## Control of the uniaxial stress of W3MoO12 (Amm2) by the strain along [010] under uniaxial stress

The aim is to find the strain along [010] under uniaxial stress that brings the uniaxial stress of W3MoO12 (Amm2) to -3.89 GPa within 0.60 GPa. We calculate this with r2SCAN in VASP 6.6.1. We compute this quantity only at -2.4, -1.2, +1.2 and +2.4 %.

Starting at -2.4 %, we obtain a value of -5.49 GPa.

With the current value too low, we turn to -1.2 %, because more stretching needs more tensile stress. This run yields -2.72 GPa. The search ends without a match. Setting -1.2 % gives the closest result, -2.72 GPa, while the target of -3.89 GPa falls between the values for -2.4 % and -1.2 %. Interpolating linearly, we estimate that the target corresponds to about -1.7 %.